We search 11 crystals of three elements for a transverse speed of sound of 1.9 km/s, within 0.1 km/s, calculating one candidate after another with PET-MAD-S 1.6 in UPET. Listed below is the known mean atomic mass for each of the candidates.

```
candidate	mean atomic mass (u)
CsPbI3 (Pnma)	144
Ta3WC2 (P-3m1)	125
Pb8Te7Se (C2/m)	164
Ge2SeS (P4/mmm)	64
MgCuSe2 (P3m1)	61
V2Pb2O7 (Fd-3m)	57
PdPtGe (Amm2)	125
TaSiC2 (P-4m2)	58
Zr3Ge3N8 (R3)	43
RbLi2Au3 (P-3m1)	115
AlCuO2 (P6_3/mmc)	31
```

For crystals of three elements, earlier results point to a pattern: when the mean atomic mass is higher, the transverse speed of sound is mostly lower. We choose candidates with that in mind.

For RbLi2Au3, the first candidate, the transverse speed of sound is 1.3 km/s. Since that is too low, we choose MgCuSe2, with a lower mean atomic mass of 61 u, and obtain 1.8 km/s. The search stops with this crystal, since it is the one we were looking for.